This search targets a density of 10.324 g/cm³ (within 0.020 g/cm³) for Mo (bcc), varying the pressure. All runs use CHGNet 0.3.0 in the chgnet package. Runs can be performed at 0, 3, 6, 9 and 12 GPa, but not at any intermediate setting.

Starting at 0 GPa, we obtain 10.015 g/cm³. Because pressure raises the density, a value that is too low points toward 6 GPa. That run gives 10.224 g/cm³. By a linear estimate the target lies near 8.9 GPa. The nearest setting we can use is 9 GPa, which gives 10.325 g/cm³. This is within the tolerance, so the search ends here after three runs.